The aim is to find the number of layers at which GeSe (Pnma) has an electron affinity of 3.23 eV, within 0.02 eV. Each run is a PBE0@PBE calculation in GPAW. Geometries were taken from a prior relaxation with rev-vdW-DF2. Only the settings 1, 2, 3 and 4 layers are available for runs.

Run 1, at 2 layers: 3.03 eV.

This is under the target. A second point is needed to see which way to move, so the next run is at 4 layers: 3.22 eV. This is within the tolerance, and the search ends after two runs.